Using PBE in SIESTA, I searched for the strain along [111] under uniaxial stress at which the calculated volume per atom of Ba2TaBiO6 (Fm-3m) equals 16.570 Å³ to within 0.006 Å³. Calculations can be carried out only at the following settings: 0, +1, +2 and +3 %.

The initial calculation at +3 % resulted in 16.612 Å³.

The value obtained so far was too high. Since stretching a crystal usually gives it more volume, I chose +2 % as the next setting, which gave 16.571 Å³. This is close enough to 16.570 Å³ to fall within the tolerance, so no further runs were needed.